At which share of Br replaced by Cl does the lattice parameter a of SrHBr (P4/nmm) reach 4.1511 Å, within 0.0050 Å? We answer this with calculations using PET-OMat-S in UPET. The runs are limited to 0, 25, 50, 75 and 100 %.

A first run at 25 % gives 4.1907 Å.
We are above the target. With one run, the trend is unknown. The next run is at 0 % and gives 4.2214 Å.
A straight line through the last two runs reaches the target at about 57 %. The nearest available setting is 50 %. It gives 4.1524 Å.
This result matches 4.1511 Å within the tolerance. So the search is complete.

The table below lists all runs described above, in the order in which they were made.

| share replaced (%) | a (Å) |
|---|---|
| 25 | 4.1907 |
| 0 | 4.2214 |
| 50 | 4.1524 |